Which of 10 crystals of space group P-3m1 has a maximum zone-centre phonon frequency without LO shift of 690.1 cm⁻¹, within 20.0 cm⁻¹? Candidates are calculated one after another with PET-OMat-S in UPET 0.3.1. Known values of the bulk modulus from earlier calculations are collected for all candidates here.

| candidate | bulk modulus (GPa) |
|---|---|
| Co2PdSi6 | 140.50 |
| Fe3Co4Ni2Ge3 | 159.59 |
| ZrTiC2 | 225.81 |
| NiCu3Pt2 | 184.84 |
| HfNbAlC | 143.88 |
| Nb2GaAsS4 | 71.43 |
| MgPb2Te2Se | 42.39 |
| Ti2VCN2 | 271.26 |
| Zr4Sn2CN | 129.17 |
| HfTaVC3 | 269.40 |

Earlier results for crystals of space group P-3m1 show that those with a higher bulk modulus mostly have a higher maximum zone-centre phonon frequency without LO shift. This guides the choice among the candidates.

A first calculation, for MgPb2Te2Se, yields 202.0 cm⁻¹. With the result too low, ZrTiC2 is chosen for its higher bulk modulus of 225.81 GPa. It returns 680.0 cm⁻¹. With this result, the crystal sought has been found, and the search stops after two runs.